**Finding the strain along [001] under uniaxial stress that gives NaSn3 (Cu3Au type) a set transverse strain**

For NaSn3 (Cu3Au type), the strain along [001] under uniaxial stress that gives a transverse strain of 0.9 %, within 0.1 %, is sought with PBEsol calculations in VASP 6.6.1. Available settings for runs: -2.4, -1.2, +1.2 and +2.4 %, and none in between.

The first run, at +2.4 %, gives -0.9 %. Because a crystal that is stretched in one direction usually shrinks across it, a value that is too low points to +1.2 %. That setting gives -0.4 %. The last two runs, joined by a straight line, point to about -1.9 %. -2.4 % is the closest available and gives 0.9 %. That meets the target of 0.9 % within tolerance. The search stops here, after three runs.